Finding the shear strain between [110] and [001] at which GaAs (zinc blende) reaches a wanted band gap

At which shear strain between [110] and [001] does the band gap of GaAs (zinc blende) reach 0.845 eV, within 0.005 eV? We answer this with r2SCAN calculations in VASP 6.6.1. Runs can be performed at 0, +0.75, +1.5 and +2.25 %, but not at any intermediate setting.

We start at 0 %, which gives 0.938 eV. The first run used an end setting of the range and gave a value that is too high, so only settings on one side remain. We therefore continue with +0.75 %, which gives 0.908 eV. Fitting a straight line to the last two runs gives about +2.33 %. Running at +2.25 %, the nearest setting, yields 0.842 eV. The result falls within the tolerance, and no further runs are needed.